Finding the pressure that gives a target lattice parameter c for HfSeS (P-3m1)

The aim is the pressure at which HfSeS (P-3m1) has a lattice parameter c of 11.24 Å (tolerance 0.04 Å). Runs were done with LDA in VASP. The setting can only take the values 0, 2, 4 and 8 GPa.

At 0 GPa the result is 11.71 Å. The value so far is too high. Since pressure usually shortens the lattice parameters, the next setting to try is 2 GPa, which gives 11.40 Å.

Continuing in the same direction to 8 GPa gives 10.96 Å. From a linear estimate the target lies at about 4.2 GPa, so next is 4 GPa, the closest available. It gives 11.22 Å. This meets the target within the tolerance. Total: four runs.